Screening oxygen vacancies in crystals that contain oxygen by defect formation energy

The target is a defect formation energy of 6.844 eV, with a tolerance of 0.200 eV, among 12 oxygen vacancies in crystals that contain oxygen. Each candidate is calculated separately with PBEsol in Quantum ESPRESSO.

Here is the maximum shift of a host atom of each candidate, taken from earlier calculations:

```
candidate	crystal structure	defect	max. shift of a host atom (Å)
MgZn3O4	Pm	O vacancy (site 4 of 4), cell of 31 atoms	0.257
TiGeO4	Cmmm	O vacancy (next to 2 Ge and 1 Ti), cell of 23 atoms	0.137
Al2SiO5	P-1	O vacancy (site 5 of 10), cell of 31 atoms	0.068
MgZn2Cd3O6	P3m1	O vacancy (site 3 of 6), cell of 35 atoms	0.318
AlGaIn2O6	P-6m2	O vacancy (next to 1 Al), cell of 29 atoms	0.166
ZrGe3O8	Pmmm	O vacancy (site 1 of 4), cell of 35 atoms	0.448
Ca6SeSO4	P-3m1	O vacancy (site 2 of 2), cell of 35 atoms	0.104
LaAs3O9	C222_1	O vacancy (site 1 of 5), cell of 25 atoms	0.585
HfWO4	P2_1	O vacancy (site 3 of 4), cell of 23 atoms	0.189
Ba2ZrHfO6	P4/mmm	O vacancy (next to 2 Hf), cell of 29 atoms	0.061
Ga4GeO8	C2/m	O vacancy (next to 1 Ga and 2 Ge), cell of 25 atoms	0.323
AlGa2InO6	Cm	O vacancy (next to 1 Ga and 2 In), cell of 29 atoms	0.376
```

For oxygen vacancies in crystals that contain oxygen, earlier results link a larger maximum shift of a host atom to a lower defect formation energy in most cases. This is used to pick the next candidate. The first candidate is the O vacancy in Ga4GeO8, with a defect formation energy of 4.282 eV. The last result lies below the target. Going to a smaller maximum shift of a host atom, the choice is the O vacancy in Al2SiO5 with 0.068 Å, giving 6.902 eV. That matches the target within the tolerance, so the search stops with this crystal.